The search covers 11 crystals of space group Pm and stops at one whose volume per atom is 18.861 Å³, within 0.500 Å³. Calculations use PBEsol in the unnamed code, one candidate per run.

The known mean atomic mass of the candidates is as follows.

| candidate | mean atomic mass (u) |
|---|---|
| HfTiSi4N8 | 32.2 |
| Hf2TiMoO8 | 52.4 |
| Ti4Ni3PdSi4 | 48.9 |
| ZrSi7C8 | 24.0 |
| SiGe3Sn2N8 | 42.5 |
| Ni2PtRuGe4 | 88.0 |
| AlIn2SbN2 | 67.7 |
| Zn3Pt3Ge2 | 115.8 |
| Hf2Ta3NbC6 | 88.7 |
| Al2Ga4Sb3P3 | 65.9 |
| MnPb3Te2Se2 | 136.2 |

Earlier results for crystals of space group Pm show that those with a higher mean atomic mass mostly have a larger volume per atom. The search uses this to choose the next candidate.

Calculation of SiGe3Sn2N8 comes first and gives 13.215 Å³. Since the value is below the target, a crystal with a higher mean atomic mass is chosen next. This is AlIn2SbN2, at 67.7 u, and it gives 18.889 Å³. The value meets the target 18.861 Å³ within the tolerance, so this crystal is the result of the search.